The volume per atom of In4As3P (R3m) depends on the biaxial strain in the (0001) plane. Which biaxial strain in the (0001) plane gives 28.84 Å³, within 0.10 Å³? PET-OMat-S calculations in UPET 0.3.1 are used to find out. Runs are available only at 0, +1.5, +3 and +4.5 %.

The first run is at +3 %. It gives 30.13 Å³. So far the value is too high. The search moves to +1.5 % because stretching a crystal usually gives it more volume. Result: 29.48 Å³. A straight line through the two latest runs meets the target at about 0.0 %. At 0 %, the nearest setting, the run gives 28.84 Å³. This meets the target of 28.84 Å³. No further runs.